This entry searches 14 films that contain silicon for one with a work function of 3.17 eV, within 0.06 eV. Each candidate is calculated in turn with PBEsol in GPAW. The mean nearest-neighbour distance of each candidate comes from earlier calculations and is collected in the following table.

| candidate | crystal structure | film | mean nearest-neighbour distance (Å) |
|---|---|---|---|
| SiGeP2(010) | Cm | 8.6 Å | 2.3110 |
| CoCuSi4(11-20) | R-3m | 3.9 Å | 2.3139 |
| Ti2SiGe(010) | P-6m2 | 3.5 Å | 2.4814 |
| NaAlSi(100) | P4/nmm | 10.3 Å | 2.7082 |
| Ti2AlSi3(010) | Amm2 | 7.2 Å | 2.5353 |
| CoWSi(110) | – | 8 Å, W at the surface | 2.3129 |
| NbWSi2Ge2(010) | Cm | 8.2 Å | 2.5914 |
| SiGeSn2(010) | – | 8 Å, Ge at the surface | 2.6101 |
| CoPtSiGe(110) | P4mm | 4.6 Å | 2.3298 |
| Pt4Si3Ge(100) | – | 11 Å, Ge at the surface | 2.4293 |
| Ba3Al2Si2(010) | Immm | 7.5 Å | 2.8957 |
| TiTaSi2Ge2(100) | C2 | 6.4 Å | 2.5669 |
| Pd2SiGe(100) | P2_1 | 9.9 Å | 2.4664 |
| TiSi2(001) | Cmcm | 7.1 Å | 2.4570 |

Earlier results for films that contain silicon show that those with a larger mean nearest-neighbour distance mostly have a smaller work function, which helps guide the choice.

The first crystal calculated is TiSi2(001). Its work function is 4.49 eV. That is above the target. Next comes NaAlSi(100), with a larger mean nearest-neighbour distance of 2.7082 Å, and it gives 3.62 eV. A straight line through the last two results puts the target at a mean nearest-neighbour distance of about 2.8381 Å. Of the candidates left, Ba3Al2Si2(010) comes nearest, at 2.8957 Å, and gives 3.15 eV. Ba3Al2Si2(010) meets the target with 3.15 eV, after three runs in all.